### Identifying a crystal with a given density among crystals of three elements

We sought to identify which of 13 crystals of three elements has a density of 5.1 g/cm³, to within 0.2 g/cm³, by calculating the density of one candidate at a time with r2SCAN in the unnamed plane-wave code.

The following table gives the known mean atomic mass of each candidate.

| candidate | structure | mean atomic mass (u) |
|---|---|---|
| YAuSn | P6_3mc | 134.86 |
| Sc3GaN4 | R-3m | 32.58 |
| Cr2WP3 | P-6m2 | 63.46 |
| Ca3SiN | Pm-3m | 32.47 |
| CaGaPt | Pnma | 101.63 |
| Al3As2P | Imm2 | 43.63 |
| ZrNbB4 | P6/mmm | 37.90 |
| Ga3AlN4 | R-3m | 36.52 |
| TiCo2Si2 | I4/mmm | 44.38 |
| KSbS2 | C2/c | 56.24 |
| SrCa2As2 | P-3m1 | 63.52 |
| Ti3WSi8 | Cm | 46.01 |
| V2AlC | R3m | 35.22 |

In previous work on crystals of three elements, crystals with a higher mean atomic mass were found for the most part to have a higher density. This observation informed the order in which candidates were examined. We began with ZrNbB4, for which the density was calculated to be 6.5 g/cm³. The result lies above the target. The next candidate, Sc3GaN4, has a lower mean atomic mass (32.58 u) and gave 5.0 g/cm³. As the value lies within the tolerance, this is the crystal sought, found after two runs.